Goal: a transverse speed of sound of 1.35 km/s, within 0.05 km/s, among 14 crystals that contain bromine. Candidates are run singly with PBE in SIESTA.

Earlier calculations give the volume per atom for each candidate:

```
candidate              volume per atom (Å³)
Cs2InBiBr6 (Fm-3m)                    41.26
LiBr (rock salt)                      21.26
Cu4Br3Cl (Pm-3m)                      19.39
NaLiBrCl (R3m)                        22.00
SrCaAsBr (P4/mmm)                     30.08
Sr2Ca2AsPBr2 (I4/mmm)                 29.40
Li4IBr3 (Pm-3m)                       22.56
BaBr2 (fluorite)                      39.04
InCdS2Br (C2/m)                       25.11
KTlBr2 (P-3m1)                        37.03
Tl3Br2Cl (P-6m2)                      37.68
Li2IBr (P4/mmm)                       24.18
Ti4P2IBr (P-6m2)                      18.29
Cs2InSbBr6 (Fm-3m)                    40.06
```

Earlier results for crystals that contain bromine show that those with a larger volume per atom mostly have a lower transverse speed of sound. This guides the choice of the next candidate.

The first candidate is SrCaAsBr, with a transverse speed of sound of 2.43 km/s. The result is above target. Next is Cs2InBiBr6, with a larger volume per atom of 41.26 Å³, giving 1.28 km/s. The last two results, joined by a straight line, point to a volume per atom of about 40.58 Å³. Next is Cs2InSbBr6 (40.06 Å³): 1.33 km/s. That meets the target within the tolerance. This crystal is the one sought, and the search ends here.